Biaxial strain in the (010) plane and the band gap of Al4SbAs2P (Pm): locating a target value

We want the band gap of Al4SbAs2P (Pm) to be 0.939 eV, within 0.006 eV. The question is which biaxial strain in the (010) plane gives this. Calculations with revPBE in PySCF answer it. Structure relaxation was done earlier, with PBEsol. The allowed settings are -2.25, -1.5, -0.75 and 0 %. We cannot run a calculation at any other setting.

The first setting is 0 %. The value there is 0.997 eV. Since the first run sits at the end of the range and gives a value that is too high, only one direction is open. We try −0.75 %. This gives 0.989 eV. The last step went the right way, but not far enough. So the next run is at −1.5 %, further on. It gives 0.940 eV. The target of 0.939 eV is reached within the tolerance. The search ends after three runs.